## A search of crystals of space group P-4m2 for a specified bulk modulus

From 9 crystals of space group P-4m2, a crystal is to be identified whose bulk modulus is 58.9 GPa, within 0.9 GPa. The bulk modulus is obtained one candidate at a time from r2SCAN+D3(BJ) calculations in VASP.

The table below lists the mean nearest-neighbour distance of each candidate, as obtained in earlier calculations.

| candidate | mean nearest-neighbour distance (Å) |
|---|---|
| Cd2TeS | 2.631 |
| CdSnAs2 | 2.624 |
| Cd2SeS | 2.569 |
| HgCdSe2 | 2.650 |
| In2SbAs | 2.701 |
| Al3GaSb2P2 | 2.480 |
| Ga2SbAs | 2.517 |
| B2SbAs | 2.139 |
| Al2SbAs | 2.525 |

Among crystals of space group P-4m2, the bulk modulus has in earlier results mostly fallen as the mean nearest-neighbour distance rises, and the search is guided accordingly. The first crystal calculated is Al3GaSb2P2, with a result of 73.1 GPa. The result lies above the target. The next choice is therefore Cd2SeS, whose mean nearest-neighbour distance of 2.569 Å is larger. Its result is 59.0 GPa. The search is thus complete: this crystal meets the requirement within the tolerance.